Here the task is to find which strain along [001] under uniaxial stress gives Bi4TeSeO4 (C2/m) a density of 9.31 g/cm³, within 0.01 g/cm³, and MACE-MPA-0 calculations in MACE 0.3.16 do the work. What we have to work with is a fixed set of settings, namely -1.5, 0, +1.5 and +3 %.

Our opening run at 0 % yields 9.27 g/cm³. The value so far is too low, and since stretching a crystal usually lowers its density, the next setting to try is -1.5 %, which gives 9.31 g/cm³. So we have hit the target of 9.31 g/cm³ within the tolerance, and it took two runs in total.